We determine the biaxial strain in its plane for which the band gap of InS (single layer) equals 2.35 eV within 0.03 eV, and we do so by running MS2 calculations in VASP 6.6.1. Before these calculations, we relax the crystal structures with PBEsol. Only the settings -1.5, -0.75, 0, +0.75 and +1.5 % are open to us for calculations.

The search starts at +1.5 %, where the result is 2.07 eV. I start at one end of the range, and the result falls short. This leaves settings on one side only. With +0.75 %, the value becomes 2.20 eV. Drawing a straight line through the last two results, we place the target at about -0.12 %. At 0 %, the nearest setting we can use, the result is 2.34 eV. Since the value is within the tolerance, the search ends.

To keep track of the steps, the table below sets out every run in the order in which it happens.

```
strain (%)  band gap (eV)
1.5                  2.07
0.75                 2.20
0                    2.34
```